Goal: a volume per atom of 11.233 Å³ for TiNb3C2N2 (P3m1), within 0.010 Å³, by adjusting the biaxial strain in the (0001) plane. All runs use PBE in VASP 6.6.1. Runs are possible at -0.5, 0, +0.5 and +1 %, and at no settings outside this list.

My first run is at +0.5 % and gives 11.135 Å³. At this point the result was too low. It is known that stretching a crystal usually gives it more volume, so the next run used +1 % and gave 11.230 Å³. This result is close enough to the target of 11.233 Å³, and I end the search after two runs.